Which of the 13 crystals that contain selenium has a minimum direct gap of 1.388 eV? A result within 0.040 eV is accepted, and the minimum direct gap is obtained for each candidate separately from r2SCAN+rVV10 calculations in the unnamed code.

Earlier calculations provide the volume per atom for every candidate, as given in the following table.

| candidate | volume per atom (Å³) |
|---|---|
| Pb3Se2S (Immm) | 28.0 |
| Sn3TeSeS (P3m1) | 27.7 |
| Ge2SnSe3S3 (P31m) | 22.6 |
| WMoTeSe3 (Cm) | 22.0 |
| MoSeS (Cm) | 19.4 |
| AgBiP2Se6 (R-3) | 25.7 |
| Zn5TeSe3S (Imm2) | 22.9 |
| GePbSe2 (P4mm) | 26.2 |
| As4Te4SeS (P2/m) | 26.1 |
| ZrSe2 (CdI2 type) | 25.6 |
| Ga8Te2Se3S3 (P3m1) | 24.8 |
| Sn4Se3S5 (Cm) | 24.4 |
| Sc2Ge2Se2S3 (P3m1) | 21.7 |

For crystals that contain selenium, earlier results indicate that the minimum direct gap is mostly smaller where the volume per atom is larger. This trend is used in choosing the next candidate.

The first candidate is GePbSe2, and its minimum direct gap is found to be 0.847 eV.

A value below the target calls for a crystal with a smaller volume per atom. The choice falls on Zn5TeSe3S (22.9 Å³), which yields 1.603 eV.

Drawing a straight line through the two most recent results places the target near a volume per atom of 23.8 Å³. The candidate closest to this is Sn4Se3S5 (24.4 Å³), which yields 1.394 eV.

This crystal is therefore the one sought, and the search is ended.